Strain along [001] under uniaxial stress required for a specified uniaxial stress in MnFe2Ni3 (Pmma)

At which strain along [001] under uniaxial stress does the uniaxial stress of MnFe2Ni3 (Pmma) come to 2.73 GPa, within 0.30 GPa? Calculations with MEAM in LAMMPS answer this. Runs are available only at the following settings: -1.5, -0.75, +0.75 and +1.5 %.

At +0.75 %, the first result is 1.40 GPa.

The current value is too low. Since more stretching needs more tensile stress, the next run uses +1.5 %. It gives 2.78 GPa.

The target of 2.73 GPa is met within tolerance, and the search stops here.

By interpolation between the runs, exactly 2.73 GPa corresponds to about +1.473 %.